Finding a crystal with a given volume per atom among crystals that contain caesium

Below, 10 crystals that contain caesium are examined one at a time until one has a volume per atom within 1.000 Å³ of 30.143 Å³. Each volume per atom is calculated with LDA in VASP.

Each candidate's mean atomic mass is known in advance and appears in the table below.

```
candidate	mean atomic mass (u)
CsPbHBr2 (P4/mmm)	100.19
Cs2ZrF6 (P-3m1)	52.34
CsRb4 (C2/m)	94.96
CsPbBr3 (Pnma)	115.96
Cs2SnPbI6 (Pmc2_1)	135.31
CsKWF6 (F-43m)	52.20
Cs2Zn3SN2 (P6/mmm)	65.25
Cs3KCl4 (Im-3m)	72.45
CsTlI3 (cubic perovskite)	143.60
CsNa5S6 (Amm2)	36.69
```

Among crystals that contain caesium, a higher mean atomic mass has mostly gone with a larger volume per atom in earlier results. We use this to pick the next candidate.

The first candidate is CsKWF6, whose volume per atom comes out at 16.854 Å³.

Too low. Moving to a higher mean atomic mass, the search takes Cs3KCl4, at 72.45 u, which returns 30.073 Å³.

That matches the target of 30.143 Å³, so this crystal is the one sought.